## Search of films that contain arsenic for a given ionisation energy

Goal: among 9 films that contain arsenic, find one with an ionisation energy of 5.050 eV, within 0.030 eV. Ionisation energy is calculated one candidate at a time with PBEsol in PySCF. Before this step, each structure was relaxed with PBE. Band gap of the candidates, from earlier calculations:

| candidate | crystal structure | film | band gap (eV) |
|---|---|---|---|
| AlIn4Sb3As2(11-20) | R3m | 6.8 Å | 0.259 |
| Al5SbAs3P(010) | Imm2 | 8.2 Å | 0.676 |
| AlBSbAs(11-20) | R3m | 3.9 Å | 1.264 |
| AlAs(110) | zinc blende | 8.1 Å | 1.081 |
| In3SbAsP(100) | – | 9 Å, As at the surface | 0.524 |
| Al3SbAs2(100) | I-4m2 | 8.3 Å | 0.736 |
| In6BiSb2AsP2(100) | – | 9 Å, Bi at the surface | 0.185 |
| Al2SbAs(11-20) | R3m | 12.7 Å | 0.665 |
| Al5Sb2As3(110) | – | 10 Å, Sb at the surface | 0.214 |

Earlier results for films that contain arsenic show that a larger band gap mostly comes with a higher ionisation energy. This guides the choice of candidate.

Starting point Al2SbAs(11-20), result 4.867 eV. The result is below target, so Al3SbAs2(100), with a larger band gap of 0.736 eV, is next. It gives 4.877 eV. This lies below the target. A crystal with a larger band gap is tried next: AlAs(110), at 1.081 eV. The result is 5.428 eV. Search closed without a match. From the results so far and the selection rule, the wanted crystal should have a band gap between 0.736 eV and 1.081 eV, but none of the untried candidates falls in that range. Closest result: 4.877 eV for Al3SbAs2(100).